Which of 11 tin-doped crystals that contain aluminium has a substitution energy of 0.30 eV (tolerance 0.02 eV)? Candidates are evaluated sequentially with PET-OMAD-S in UPET 0.3.1.

From earlier calculations, the candidates have the following distances to the site's neighbours:

```
candidate   crystal structure                                                                defect  mean distance to neighbours (Å)
AlGeP                    P3m1                                            Sn-doped, cell of 24 atoms                           2.5677
Al3GaBiAs3                R3m                                            Sn-doped, cell of 32 atoms                           2.6382
Zn2Al5                   C2/m   Sn-doped, +1.5% biaxial strain in the (001) plane, cell of 35 atoms                           2.9563
Ti2NbAl9                 C2/m                                            Sn-doped, cell of 36 atoms                           2.8746
TaAl5CuMo              P4/mmm                                            Sn-doped, cell of 32 atoms                           2.8410
GaAlAs2                  P3m1  Sn-doped, −0.8% biaxial strain in the (0001) plane, cell of 36 atoms                           2.5953
Al3In4Sb7                  Cm                                            Sn-doped, cell of 42 atoms                           2.7529
AlGa3Sb4                P-43m                                            Sn-doped, cell of 32 atoms                           2.8040
AlGa2Sb2As               P3m1                                            Sn-doped, cell of 24 atoms                           2.7348
AlGa2P3                  P3m1                                            Sn-doped, cell of 24 atoms                           2.5013
TiAl10Mo                  R-3                                            Sn-doped, cell of 48 atoms                           2.8697
```

Earlier results for tin-doped crystals that contain aluminium show that a larger distance to the site's neighbours mostly accompanies a lower substitution energy. This trend guides the choice of candidates. Starting with Sn-doped GaAlAs2, the substitution energy is 0.94 eV. Since the result is too high, the next candidate has a larger distance to the site's neighbours. Sn-doped Zn2Al5, with 2.9563 Å, gives 0.32 eV. This is the crystal that was sought, and the search ends.